The work function of TaS2 (single layer) and the biaxial strain in its plane that delivers it

Our target is a work function of 5.969 eV for TaS2 (single layer), within 0.004 eV, and the setting to vary is the biaxial strain in its plane. Each run is a PBEsol calculation in VASP. Only certain settings are open to the calculations here, namely -1.5, -0.75, 0, +0.75 and +1.5 %.

The opening run is made at −0.75 % and returns 5.925 eV. Too low, then. Since one result says nothing about the direction of change, a further run follows at +0.75 %, producing 5.969 eV. The result is within the tolerance, so the search finishes after two runs.